### Identifying a candidate with the required maximum gap near the Fermi level among antimony-doped crystals

Using GPAW with PBE, the maximum gap near the Fermi level is calculated for candidates from 12 antimony-doped crystals, one at a time, until one reaches 1.6 eV within 0.1 eV. Earlier calculations give the following values of distance to the site's neighbours for the candidates.

```
candidate    crystal structure                             defect  mean distance to neighbours (Å)
Ga7Te10                    R32         Sb-doped, cell of 34 atoms                             2.67
SiSnC2                    P3m1         Sb-doped, cell of 32 atoms                             2.10
SiGeO4                    Cmmm         Sb-doped, cell of 24 atoms                             2.04
GeSe                         –  Sb-doped, sheet, cell of 32 atoms                             2.69
Al3Ga2InAs6                 Cm         Sb-doped, cell of 24 atoms                             2.66
Ge4Se3S                      –  Sb-doped, sheet, cell of 32 atoms                             2.82
CaCeZr2O7                 Imma         Sb-doped, cell of 44 atoms                             1.99
TiMnO3                     R-3         Sb-doped, cell of 40 atoms                             2.14
Na3PSe4                P-42_1c         Sb-doped, cell of 32 atoms                             2.51
MnSe                      R-3m         Sb-doped, cell of 28 atoms                             2.85
Si2N2O                  Cmc2_1         Sb-doped, cell of 30 atoms                             2.05
S                       P3_221         Sb-doped, cell of 27 atoms                             2.46
```

The choice is guided by earlier results for antimony-doped crystals, in which a larger distance to the site's neighbours usually accompanies a smaller maximum gap near the Fermi level.

The first candidate is Sb-doped SiSnC2, whose maximum gap near the Fermi level comes out at 1.4 eV. This is too low, so a crystal with a smaller distance to the site's neighbours comes next: Sb-doped CaCeZr2O7, whose distance to the site's neighbours is 1.99 Å. It gives 1.6 eV. This meets the target of 1.6 eV to within tolerance, and the search among the crystals ends.